Selecting a crystal from crystals of space group P-3m1 by its formation energy

Using PBE in VASP, I calculate the formation energy of 14 crystals of space group P-3m1 one at a time until one reaches −1.16 eV/atom within 0.09 eV/atom.

The candidates and their known mean atomic mass are as follows.

| candidate | mean atomic mass (u) |
|---|---|
| Cs2HfF6 | 62 |
| Mn2FeO3 | 36 |
| Li3YBi2 | 88 |
| Co3Ni2Ru | 66 |
| CaMg2Sb2 | 66 |
| Hf3Mo3Si2C4 | 77 |
| CaZn2Sb2 | 83 |
| Ti2CrCN2 | 31 |
| Na3TaNb2O9 | 39 |
| K2Si2Ge2O7 | 30 |
| V3CN2 | 32 |
| NiAuSn2 | 123 |
| Ti2AlGa3O9 | 32 |
| MnNiAs2 | 66 |

Among crystals of space group P-3m1, a higher mean atomic mass has mostly gone with a higher formation energy in earlier results, and this guides my choice. My first run is for MnNiAs2, and the result is −0.27 eV/atom. Above the target. A crystal with a lower mean atomic mass comes next, Mn2FeO3 with 36 u, giving −1.16 eV/atom. With this crystal the search is complete after two runs.